I looked for the biaxial strain in the (11-20) plane at which the volume per atom of MnAlFe2 (Heusler) comes to 10.35 Å³, within 0.03 Å³, using LDA in VASP 6.6.1. Runs are possible only at -2, -1, 0, +1 and +2 %.

Starting at +1 % gives 10.79 Å³.

The value so far is too high. Since stretching a crystal usually gives it more volume, the next run was −1 %, which gave 10.49 Å³.

Drawing a straight line through the last two results puts the target near −1.9 %. I ran the nearest setting, −2 %, and got 10.35 Å³.

This meets the target of 10.35 Å³ within the tolerance, and the search stops after three runs.